## Locating a prescribed maximum zone-centre phonon frequency without LO shift within crystals that contain palladium

The aim is to find, among 9 crystals that contain palladium, one with a maximum zone-centre phonon frequency without LO shift of 354.5 cm⁻¹, within 7.0 cm⁻¹. Candidates are calculated one after the other with PBEsol in VASP.

Known values of the mean nearest-neighbour distance, from previous calculations, for all candidates:

| candidate | mean nearest-neighbour distance (Å) |
|---|---|
| CuPd2Ge (Heusler) | 2.609 |
| Pd3Sn (Cu3Au type) | 2.810 |
| ZrPdSn (half-Heusler) | 2.732 |
| Au3Pd (Cu3Au type) | 2.848 |
| Pd2Si (P-62m) | 2.460 |
| YPdSn (half-Heusler) | 2.837 |
| PdPtTe2 (P-3m1) | 2.779 |
| LiAgPd2 (Heusler) | 2.670 |
| AuPdSn4 (P4/mmm) | 2.818 |

The choice of the next candidate follows a trend from earlier results for crystals that contain palladium: where the mean nearest-neighbour distance is larger, the maximum zone-centre phonon frequency without LO shift is mostly lower.

For Au3Pd, the first candidate, the maximum zone-centre phonon frequency without LO shift is 173.7 cm⁻¹.

Below target, so the next candidate is CuPd2Ge, with a smaller mean nearest-neighbour distance of 2.609 Å. It gives 196.1 cm⁻¹.

The result falls short of the target. Next comes Pd2Si, whose mean nearest-neighbour distance is smaller at 2.460 Å. Result: 370.3 cm⁻¹.

The search ended without a match. From the results so far and the search rule, the wanted crystal should have a mean nearest-neighbour distance between 2.460 Å and 2.609 Å. No untried candidate lies in that range. Closest result: Pd2Si, with 370.3 cm⁻¹.